**Search over strain along [100] under uniaxial stress for a chosen volume per atom of SnPbSeS (Amm2)**

I looked for the strain along [100] under uniaxial stress that gives SnPbSeS (Amm2) a volume per atom of 25.993 Å³, allowing 0.007 Å³ either way. The calculations use vdW-DF-C09 in SIESTA. The available runs cover -0.8, 0, +0.8 and +1.6 % and nothing in between.

The first run, at +0.8 %, gives 25.964 Å³.

At this point the value was too low, and it is known that stretching a crystal usually gives it more volume. Following that, I tried +1.6 %, which gave 25.998 Å³. This result meets the target within the tolerance, and two runs were enough.